The question is which biaxial strain in the (001) plane brings the density of CsAlO2 (Fd-3m) to 4.541 g/cm³, within 0.006 g/cm³. Runs with PET-OMat-S in UPET 0.3.1 are used to find it. Each calculation must use one of the settings -1, 0, +1 and +2 %. Settings outside this list are not available.

A first calculation is made at 0 %. It yields 4.613 g/cm³.

The last result was too high. The correction follows from the fact that stretching a crystal usually lowers its density. The next run was made at +2 %. This gave 4.541 g/cm³.

The target was 4.541 g/cm³, and this result lies within the tolerance. The search therefore ends.